Searching crystals that contain phosphorus for a target band gap

Can one of 12 crystals that contain phosphorus reach a band gap of 1.06 eV? A match within 0.10 eV counts. We test candidates one after another with mBJ, run in VASP 6.6.1. The structures themselves were not relaxed here. That was done before, with PBE.

We already know the mean atomic mass of all candidates. Here it is.

\begin{tabular}{lr}
\hline
candidate & mean atomic mass (u) \\
\hline
Al4AsP3 (Amm2) & 34.5 \\
B3PN2 (Imm2) & 15.2 \\
Sb2AsPO10 (C2) & 36.4 \\
Ga4As3P (I-42m) & 66.8 \\
GaIn5P6 (Pm) & 69.1 \\
InPS3 (Immm) & 48.4 \\
GaIn5Sb2As3P (Cm) & 95.3 \\
TaNbP2 (C2) & 84.0 \\
In3AsP2 (C222\_1) & 80.2 \\
LiFeP2O7 (P2\_1) & 21.5 \\
Al6GaBP8 (P-42m) & 30.6 \\
NbP (I4\_1md) & 61.9 \\
\hline
\end{tabular}

A rule of thumb guides the next pick. In earlier results for crystals that contain phosphorus, those with a higher mean atomic mass mostly have a smaller band gap. We start with Ga4As3P. The result is 1.56 eV. The result is above the target. We turn to a crystal with a higher mean atomic mass: In3AsP2, at 80.2 u. Its result is 1.06 eV. This crystal is the one that was sought, and the search stops.